# Locating a wanted maximum zone-centre phonon frequency without LO shift among crystals with the rock-salt structure

I ask which of 12 crystals with the rock-salt structure has a maximum zone-centre phonon frequency without LO shift of 202.35 cm⁻¹, within 10.00 cm⁻¹, and calculate the maximum zone-centre phonon frequency without LO shift for one candidate at a time with PET-MAD-S 1.6 in UPET.

Earlier calculations give the following values of volume per atom for the candidates.

| candidate | volume per atom (Å³) |
|---|---|
| YSe | 23.90 |
| TiSi | 16.16 |
| LaTe | 33.55 |
| ScTe | 25.40 |
| VP | 13.95 |
| SrS | 27.67 |
| VC | 8.90 |
| LaN | 17.92 |
| YTe | 29.13 |
| ScAs | 20.62 |
| TaN | 10.61 |
| VN | 8.65 |

I choose candidates with the help of earlier results for crystals with the rock-salt structure: in these, the volume per atom and the maximum zone-centre phonon frequency without LO shift mostly move in opposite directions, so a larger volume per atom points to a lower maximum zone-centre phonon frequency without LO shift.

1. A first calculation, for YTe, gives a maximum zone-centre phonon frequency without LO shift of 169.04 cm⁻¹.
2. The value falls short of the target. Next comes SrS, with a smaller volume per atom of 27.67 Å³, and it gives 188.00 cm⁻¹.
3. Too low. I therefore pick YSe, whose volume per atom is smaller at 23.90 Å³, and obtain 203.32 cm⁻¹.

This crystal fits 202.35 cm⁻¹, and it ends the search after three runs.